Exercise: which of 10 crystals that contain tantalum has a maximum zone-centre phonon frequency without LO shift of 164 cm⁻¹, within 20 cm⁻¹? The maximum zone-centre phonon frequency without LO shift is calculated with PET-OMat-S in UPET, one candidate at a time. Earlier calculations give the volume per atom of each candidate. They are listed below.

| candidate | structure | volume per atom (Å³) |
|---|---|---|
| TaNiSi2 | Pmm2 | 14.122 |
| Ta3Nb4N7 | I4mm | 10.976 |
| LiTaN2 | R-3m | 12.664 |
| ZrTaV2Si4 | Pmm2 | 15.217 |
| TaNbRe2 | C2/m | 16.457 |
| HfTaN | Pm | 14.334 |
| Ta7W | P2/m | 17.951 |
| HfTa2Mo3C6 | Pm | 11.034 |
| TaNb2CN2 | C2 | 11.240 |
| TiTaNbCo9 | Amm2 | 11.845 |

To choose, we look at earlier results for crystals that contain tantalum. There, a lower maximum zone-centre phonon frequency without LO shift mostly goes with a larger volume per atom.

The search begins with TaNiSi2, which gives 451 cm⁻¹.

This is too high. So we pick a crystal with a larger volume per atom: Ta7W, with 17.951 Å³. It gives 154 cm⁻¹.

With 154 cm⁻¹, Ta7W meets the target. The search is over after two runs.